The question is which of 15 crystals of space group Cm that contain carbon has a shear modulus of 121.29 GPa, within 6.00 GPa. The shear modulus is calculated for one candidate at a time with PET-OMat-S in UPET. From earlier calculations, formation energy is available for every candidate and is given in the table below.

```
candidate	formation energy (eV/atom)
TaSi4C5	-0.1061
GePb6C5	1.3040
Si2GeSnC2	0.3132
Si3Ge2Pb3C4	0.7055
Si8Ge5C3	0.2943
Si5Ge4PbC2	0.3156
Si2Ge2PbC	0.4538
Ta3Si3C5	0.1472
GePb2C	0.8795
Ta2W4CN5	-0.5153
Mo3Si3C5	0.4003
SiGe8SnC2	0.3411
Si6Ge3C	0.1915
Hf2TaNbWC5	-0.6348
Ta2W4C3N3	-0.5035
```

The choice was guided by a trend seen in earlier results for crystals of space group Cm that contain carbon: a higher formation energy mostly comes with a lower shear modulus. The first candidate is Ta2W4CN5, for which a shear modulus of 186.07 GPa is obtained. This is too high, so a crystal with a higher formation energy is taken next: TaSi4C5, with a formation energy of -0.1061 eV/atom. It gives 115.37 GPa. The result lies within tolerance, so this is the crystal being searched for.